**Picking one of the crystals that contain phosphorus by its band gap**

Using PBE+D3(BJ) in SIESTA, the band gap of 12 crystals that contain phosphorus is calculated one at a time until one comes to 1.072 eV, within 0.040 eV. The table below lists the volume per atom for each candidate, taken from earlier calculations.

<table>
<tr><th>candidate</th><th>volume per atom (Å³)</th></tr>
<tr><td>Al6AsP5 (P-4m2)</td><td>20.9</td></tr>
<tr><td>CaCd2P2 (P-3m1)</td><td>21.8</td></tr>
<tr><td>In4Sb2AsP (I-4)</td><td>31.3</td></tr>
<tr><td>Ga2AsP (R3m)</td><td>22.0</td></tr>
<tr><td>In4SbAsP2 (P-42m)</td><td>29.1</td></tr>
<tr><td>Ga5As4P (R3m)</td><td>22.7</td></tr>
<tr><td>Ga5InAs5P (Cm)</td><td>23.7</td></tr>
<tr><td>Al4In3As4P3 (R3m)</td><td>24.2</td></tr>
<tr><td>B3PN2 (Imm2)</td><td>7.7</td></tr>
<tr><td>GaInP2 (R3m)</td><td>23.3</td></tr>
<tr><td>Ga3SbAsP (Cm)</td><td>24.3</td></tr>
<tr><td>In4As3P (R3m)</td><td>28.3</td></tr>
</table>

What helps here is that, for crystals that contain phosphorus, earlier results show a larger volume per atom mostly going with a smaller band gap. I picked candidates on that basis.

I started with GaInP2, which gave 0.687 eV. The result lies below the target. The next candidate was CaCd2P2, with a smaller volume per atom of 21.8 Å³, and it gave 1.064 eV. Since that is close enough to 1.072 eV, this crystal is the one the search was meant to find, and the search ends after two runs.